## Protocol: finding a chosen bulk modulus within a set of crystals that contain aluminium

The bulk modulus is to be calculated with PET-OMat-S in UPET 0.3.1, one crystal at a time, until one of 10 crystals that contain aluminium is found with a value of 36.6 GPa, within 6.0 GPa.

The table below summarises the formation energy for each candidate, taken from earlier calculations.

| candidate | formation energy (eV/atom) |
|---|---|
| Al7Co (P-6m2) | -0.0529 |
| AlCoCuPt (P4mm) | -0.2610 |
| Al8SbAs7 (Pmm2) | -0.4257 |
| Al8Pt7Ru (Pm-3m) | -0.9247 |
| Ti2Al5Ag (P2) | -0.1560 |
| Al2In3Sb3P2 (Imm2) | -0.1603 |
| AlGa2InSb4 (Pmm2) | -0.1247 |
| AlGaInP3 (P3m1) | -0.3930 |
| Sc6Al3GaIn2N12 (P-1) | -1.1588 |
| AlGaTl4Sb6 (Pm) | 0.0582 |

In earlier results for crystals that contain aluminium, those with a higher formation energy mostly had a lower bulk modulus. This trend is used to decide which candidate to try next.

1. We start with Ti2Al5Ag. Its bulk modulus comes out as 95.6 GPa.
2. The result lies above the target, which points to a higher formation energy. The next candidate is Al7Co, with -0.0529 eV/atom, and it gives 83.5 GPa.
3. Because the last result exceeds the target, AlGaTl4Sb6 is taken next for its higher formation energy of 0.0582 eV/atom. Its result is 35.1 GPa.

The result matches the target of 36.6 GPa within the tolerance, and this crystal is the one sought. The search ends after three runs.